Looking for the right degree of spin polarisation near the Fermi level among crystals that contain oxygen

Among 10 crystals that contain oxygen, the aim is one with a degree of spin polarisation near the Fermi level of 101 %, give or take 2 %. The degree of spin polarisation near the Fermi level is calculated with vdW-DF2 in SIESTA 5.4.2 for one candidate after another. Before these calculations, the crystal structures had been relaxed with PBE.

Each candidate comes with a known mean atomic mass, shown in the following table.

| candidate | structure | mean atomic mass (u) |
|---|---|---|
| YTiO3 | R-3c | 37.0 |
| RbTiSeO | Pmm2 | 57.1 |
| CsTiSeO | Pmm2 | 68.9 |
| La2NiO4 | I4/mmm | 57.2 |
| VO2 | P4_2/mnm | 27.6 |
| TiVO4 | Cmmm | 27.1 |
| La2CoO4 | I4/mmm | 57.2 |
| KTiSeO | Pmm2 | 45.5 |
| La2CrO4 | I4/mmm | 56.3 |
| YTiO3 | P6_3/mmc | 37.0 |

Previous results offer a hint for crystals that contain oxygen: where the mean atomic mass is higher, the degree of spin polarisation near the Fermi level is mostly lower.

A calculation for YTiO3 (R-3c) opens the search and yields 92 %.

Below the target, then. Next in line is VO2, chosen for its lower mean atomic mass of 27.6 u, and it gives 99 %.

This is the crystal the search was looking for, found after two runs.